**Strain along [100] under uniaxial stress needed for a target volume per atom of TaGe2 (I4/mmm)**

Aim: find the strain along [100] under uniaxial stress at which the volume per atom of TaGe2 (I4/mmm) reaches 16.62 Å³, within 0.01 Å³. Calculations with PET-OMat-S in UPET answer this. The available settings are 0, +1, +2 and +3 %. No other setting can be run.

The search starts at +3 %. The result is 16.67 Å³. The value is too high. We know that stretching a crystal usually gives it more volume. So we move to +2 %. The result is 16.62 Å³. The result is close enough to the target. No further run is needed.